### Search among crystals of three elements for a crystal with a set bulk modulus

Among 11 crystals of three elements, a crystal with a bulk modulus of 32.09 GPa, within 1.00 GPa, is sought. Candidates are calculated one after the other with PET-OMat-S+D3(BJ) in UPET 0.3.1. The following table lists the mean nearest-neighbour distance of the candidates, taken from earlier calculations.

| candidate | structure | mean nearest-neighbour distance (Å) |
|---|---|---|
| Bi2I5Br | Cm | 3.0188 |
| Al3Se2S | Cm | 2.3838 |
| Na2MgSe2 | Ibam | 2.6728 |
| ZnHg2S3 | I-4m2 | 2.4532 |
| In2SeS | P6_3mc | 2.5989 |
| CrAsO4 | Cmcm | 1.7599 |
| Zr2PtS6 | P-31m | 2.4604 |
| ZrPtS4 | C2/m | 2.4478 |
| KHgSb | P6_3/mmc | 3.1134 |
| Hg2TeSe | R3m | 2.7160 |
| Sn3SeS5 | Cm | 2.5917 |

Earlier results for crystals of three elements show that those with a larger mean nearest-neighbour distance mostly have a lower bulk modulus. This trend is used to guide the choice of candidates.

A first calculation was made for Na2MgSe2, giving 28.13 GPa. Since the result was too low, In2SeS was chosen next for its smaller mean nearest-neighbour distance of 2.5989 Å. A value of 32.11 GPa was obtained. With this result, the crystal sought is identified, and the search is stopped.